The question is which of 10 crystals of two elements reaches a band gap of 2.643 eV, within 0.200 eV. I compute the candidates one by one with r2SCAN+D3(BJ)-ATM in the unnamed code.

Each candidate's mean atomic mass is known beforehand and appears below.

| candidate | structure | mean atomic mass (u) |
|---|---|---|
| Ge3N4 | Fd-3m | 39.1 |
| HfO2 | Pca2_1 | 70.2 |
| Au2Pt | Immm | 196.3 |
| H4C5 | P2_1/c | 7.1 |
| ZnSe | zinc blende | 72.2 |
| AlCu7 | Fm-3m | 59.0 |
| Zr3N4 | I-43d | 47.1 |
| Si3N4 | P31c | 20.0 |
| Cs2O | Pnnm | 93.9 |
| BP | R-3m | 20.9 |

I chose candidates with this in mind: among crystals of two elements, earlier results show that the band gap is mostly smaller where the mean atomic mass is higher. For ZnSe, the first candidate, I get 1.920 eV. Since the value is below the target, I choose Zr3N4, whose mean atomic mass is lower at 47.1 u. Its result is 1.890 eV. Contrary to the rule of thumb, Zr3N4 took the value further from the target. The mean atomic mass clearly does not decide everything, and I go on. Since the value is below the target, I choose Si3N4, whose mean atomic mass is lower at 20.0 u. Its result is 5.351 eV. A linear estimate from the last two results points to a mean atomic mass near 41.2 u. The closest remaining candidate is Ge3N4, at 39.1 u, which gives 2.709 eV. So this crystal is the one I was looking for, found after four runs.